Which of these 11 crystals of space group I4/mcm reaches a Debye temperature of 154 K within 10 K? Running them in turn with PET-OMAD-S in UPET. Below is the mean nearest-neighbour distance for every candidate, taken from earlier calculations.

| candidate | mean nearest-neighbour distance (Å) |
|---|---|
| Hf2Si | 2.71 |
| Ni2B | 2.11 |
| Ba5Ge3H | 2.81 |
| GaPt3 | 2.61 |
| Ta2Si | 2.59 |
| InAgI2 | 3.00 |
| CsInSe2 | 2.86 |
| BaZrO3 | 2.25 |
| InTlS2 | 2.70 |
| AlPt3 | 2.65 |
| HfV4Si3 | 2.45 |

For crystals of space group I4/mcm, a larger mean nearest-neighbour distance mostly goes with a lower Debye temperature. That is from earlier results. We use it to pick the next candidate.

Hf2Si first. Result: 323 K.

Too high. Next comes InAgI2, whose mean nearest-neighbour distance is larger at 3.00 Å. Its result is 116 K.

Linear estimate: mean nearest-neighbour distance near 2.95 Å. Nearest remaining candidate is CsInSe2, at 2.86 Å. Got 152 K.

CsInSe2 meets the target with 152 K. Done after three runs.